## Searching among films that contain oxygen for a target electron affinity

Among 9 films that contain oxygen, we look for an electron affinity of 6.131 eV, within 0.080 eV. The electron affinity of each candidate is calculated in turn, with WC in GPAW 26.7.0. The crystal structures were relaxed beforehand with a different method, PBE. From earlier calculations we already know the band gap of every candidate. These values are collected in the following table.

| candidate | crystal structure | film | band gap (eV) |
|---|---|---|---|
| PbSb2O6(11-20) | P-31m | 10.8 Å | 2.18 |
| LiNbO3(11-20) | R3c | 10.4 Å | 3.10 |
| HfTiO4(001) | P2_1/c | 10.4 Å | 2.53 |
| SiSnSeO3(100) | – | 9 Å, Se at the surface | 0.46 |
| GeO2(010) | Pbcn | 5.4 Å | 1.45 |
| MgZnO2(11-20) | R3m | 9.8 Å | 1.80 |
| SnO2(0001) | P3_221 | 10.6 Å | 1.72 |
| Ti3Se2O4(001) | – | 7 Å, Se at the surface | 0.54 |
| MgTi2O5(001) | Cmcm | 15.2 Å | 2.00 |

Earlier results for films that contain oxygen show that those with a larger band gap mostly have a smaller electron affinity. We use this to guide the choice. The first candidate is PbSb2O6(11-20), and its electron affinity comes out as 4.845 eV. That is too low, so we turn to a crystal with a smaller band gap: GeO2(010), with 1.45 eV. It gives 6.121 eV. This crystal meets the target of 6.131 eV within the tolerance, so it is the one we were looking for. The search took two runs.